We now use VASP 6.6.1 and PBE to find out at what biaxial strain in the (010) plane the mean nearest-neighbour distance of Na4ZrCO6 (C2) comes to 1.8438 Å, allowing a tolerance of 0.0009 Å. We are limited to a fixed set of settings here, namely -1.5, 0, +1.5 and +3 %, so no other values can be chosen.

A first run at 0 % returns 1.8316 Å. With the value currently too low, we can use the fact that stretching a crystal usually moves its atoms apart. This points us to +3 %, which gives 1.8435 Å. This is within the tolerance, so the search ends here.